At which share of O replaced by S does the mean nearest-neighbour distance of HfTi3O8 (Cmmm) reach 2.3678 Å, within 0.0200 Å? Calculations with WC in SIESTA 5.4.2 answer this. Calculations are available only at the following settings: 0, 25, 50, 87.5 and 100 %.

The first run, at 25 %, gives 2.0240 Å.

This is too low, and one run does not show which way to go. A second run at 50 % gives 2.1218 Å.

Continuing in the same direction, the run at 100 % yields 2.3686 Å.

That falls within the tolerance, which ends the search. It took three runs in total.

Exactly 2.3678 Å would follow at about 99.8 %, interpolated between the runs.